The task: among 17 crystals of space group Cmm2, find one with a band gap of 1.0 eV, within 0.1 eV. Each candidate is calculated in turn with LDA in GPAW.

The mean nearest-neighbour distance of every candidate is known from earlier calculations. Here they are.

| candidate | mean nearest-neighbour distance (Å) |
|---|---|
| WSiGe2O8 | 1.842 |
| TiGeSn2O8 | 1.931 |
| TaCu3Se2S2 | 2.321 |
| SiGeSn2O8 | 1.861 |
| ZnAl2Se2S2 | 2.308 |
| SiGe2SnO8 | 1.840 |
| ZnGa2Se2S2 | 2.330 |
| Hf2GeSnO8 | 1.965 |
| ZrGeSn2O8 | 1.956 |
| ZrSiGe2O8 | 1.844 |
| HfSiGe2O8 | 1.843 |
| WMo | 2.697 |
| HfGe2SnO8 | 1.918 |
| ZnIn2Se2S2 | 2.384 |
| NbAg3Te2S2 | 2.455 |
| ZnCd3Se2S2 | 2.410 |
| Al3GaSb2As2 | 2.505 |

A rule from earlier results applies to crystals of space group Cmm2. Those with a larger mean nearest-neighbour distance mostly have a smaller band gap. So the mean nearest-neighbour distance guides the choice.

The search begins with TaCu3Se2S2. It gives 1.6 eV.

Above target, so the search turns to a larger mean nearest-neighbour distance. NbAg3Te2S2 has 2.455 Å and gives 1.0 eV.

That is close enough to 1.0 eV. The search ends after two runs.